### Search over share of P replaced by Ge for a target distance to the site's neighbours of InP (wurtzite)

It is to be determined at which share of P replaced by Ge the distance to the site's neighbours of InP (wurtzite) is 2.638 Å, with a tolerance of 0.007 Å. PBE calculations in VASP 6.6.1 are used for this. The choice of setting is confined to 0, 5.56, 12.5 and 25 %, as runs cannot be performed anywhere else.

A first run was made at 0 %, giving 2.580 Å. The first run was made at an end of the available range, and the value obtained was too low. Only settings on one side therefore remain, and 5.56 % is used next. A value of 2.614 Å is obtained. Drawing a straight line through the last two results gives about 9.5 % for the target. At 12.5 %, the nearest setting available, 2.634 Å was found. The value is accepted, since it falls within the tolerance of the target. The search ends after three runs.